At what biaxial strain in its plane does the minimum direct gap of BiSbTeSe2 (single layer) reach 1.208 eV, within 0.007 eV? Calculations with optB86b-vdW in VASP answer the question. A separate method, r2SCAN, was used to relax the structures first. Runs were possible at a fixed set of values, namely -2, -1, 0, +1 and +2 %.

A first run at -1 % returns 1.177 eV. The result lies below the target. A second run, at 0 %, is needed to find the direction. It yields 1.166 eV. The last step went the wrong way. So the next run is at -2 %, on the other side. It gives 1.208 eV. It lies within the tolerance of the target. No further run is needed.

Here are all the runs, in the order they were carried out.

| strain (%) | minimum direct gap (eV) |
|---|---|
| -1 | 1.177 |
| 0 | 1.166 |
| -2 | 1.208 |